At what biaxial strain in its plane does the mean nearest-neighbour distance of SnS2 (single layer) reach 2.610 Å, within 0.002 Å? Calculations with PET-OMat-S in UPET answer this. The choice of setting is limited to 0, +0.75, +1.5 and +3 %.

A first calculation at 0 % gives 2.596 Å.

So far the result is too low. We know that stretching a crystal usually moves its atoms apart. That points to +1.5 %, which gives 2.611 Å.

That is within the tolerance, so no further run is needed. Total: two runs.